## Selecting from crystals of space group Pm that contain sulfur by band gap

Among 14 crystals of space group Pm that contain sulfur, one with a band gap of 0.657 eV within 0.080 eV is sought. PBE calculations in Quantum ESPRESSO 7.5, one candidate at a time. Prior structure relaxation: PBEsol. Already known mean atomic mass per candidate:

| candidate | mean atomic mass (u) |
|---|---|
| La8SeS7O4 | 73.93 |
| Cd3HgSeS3 | 89.12 |
| Zn4SeS3 | 54.58 |
| Zn6Cd2TeSeS6 | 63.50 |
| Fe3CoSe2S2 | 56.07 |
| ZnCd3Se2S2 | 78.08 |
| In4SeS3 | 79.30 |
| Cd4SeS3 | 78.10 |
| Al4SeS3 | 35.38 |
| K2Y2SO3 | 42.01 |
| Ga4SeS3 | 56.76 |
| Mg3Zn5Se4S4 | 52.75 |
| Cd4TeSeS2 | 90.04 |
| K2Y2S3O | 46.02 |

For crystals of space group Pm that contain sulfur, earlier results link a higher mean atomic mass mostly to a smaller band gap. The choice of candidates follows this. ZnCd3Se2S2 first. Its band gap comes out as 0.874 eV. The value is above the target, so the next candidate has a higher mean atomic mass. This is In4SeS3 (79.30 u), which gives 0.735 eV. Close enough to 0.657 eV, so this is the crystal sought.